## Locating a wanted formation energy among crystals of space group P-3m1 that contain arsenic

To find a formation energy of −0.676 eV/atom, within 0.050 eV/atom, among 8 crystals of space group P-3m1 that contain arsenic, we evaluate the candidates one at a time with r2SCAN in the unnamed code. The following table gives the known mean atomic mass of all candidates.

| candidate | mean atomic mass (u) |
|---|---|
| BaMg2As2 | 67 |
| SrMg2As2 | 57 |
| SrCa2As2 | 64 |
| Mg3As2 | 45 |
| SrCd2As2 | 92 |
| CoNiAs2 | 67 |
| PtAs2 | 115 |
| Ti3AsO2 | 42 |

The choice follows a trend from earlier results for crystals of space group P-3m1 that contain arsenic: those with a higher mean atomic mass mostly have a higher formation energy.

For the first candidate, SrCa2As2, the calculation gives −1.407 eV/atom. Too low, so we pick a crystal with a higher mean atomic mass. The choice is SrCd2As2, at 92 u, which gives −0.793 eV/atom. That is too low, so the next candidate has a higher mean atomic mass: PtAs2, at 115 u. It gives −0.205 eV/atom. No untried candidate has a mean atomic mass between 92 u and 115 u, the range in which the results so far and the guiding rule place the wanted crystal. The search therefore ends here, after three runs. It comes closest to the target of −0.676 eV/atom with SrCd2As2, at −0.793 eV/atom.